At what biaxial strain in the (0001) plane does the mean nearest-neighbour distance of Al2InN3 (P3m1) come to 1.9308 Å, within 0.0010 Å? Calculations with PET-OMat-S in UPET answer this. The computed data cover only the settings -4.5, -3, -1.5 and 0 %.

A first calculation at 0 % yields 1.9352 Å.

The result is too high, and because stretching a crystal usually moves its atoms apart, the correction points toward -1.5 %. The run there gives 1.9279 Å.

The search finds no suitable setting. Results for -1.5 % and 0 %, which are neighbours, bracket 1.9308 Å without either falling within the tolerance. Interpolating linearly between them gives about -0.9 %, while the closest actual setting is -1.5 %, at 1.9279 Å.